Problem: find the share of C replaced by Ge for which the lattice parameter a of C (diamond) is 3.57 Å, within 0.10 Å. Method: calculations with r2SCAN, carried out in the unnamed code. We are restricted to runs at 0, 62.5, 87.5 and 100 %.

The first run, at 87.5 %, gives 5.41 Å. The first result exceeds the target. A second point is needed to see the direction, so we calculate at 62.5 % and get 4.86 Å. The linear estimate from the last two runs is about 4 %. The closest setting we can use is 0 %, and there the result is 3.56 Å. The search is therefore complete after three runs, with the result within the tolerance.